Effect of thickness of a film with (010) faces on the mean nearest-neighbour distance of Al2GaInP4 (Cm), with a target value in view

The aim is to find the thickness of a film with (010) faces at which Al2GaInP4 (Cm) has a mean nearest-neighbour distance of 2.366 Å, to within 0.002 Å. I use MACE-MPA-0 in MACE. I can run calculations only at the following settings: 3.9, 5.9, 7.9 and 9.8 Å.

At 9.8 Å, the result is 2.372 Å.

My first run used the setting at one end of the range, and its result came out too high. That leaves only settings on one side, so I ran 5.9 Å next, which gives 2.358 Å.

Runs at 5.9 Å and 9.8 Å enclose the target, so I go to 7.9 Å. It gives 2.367 Å.

This meets the target within the tolerance, which ends the search after three runs.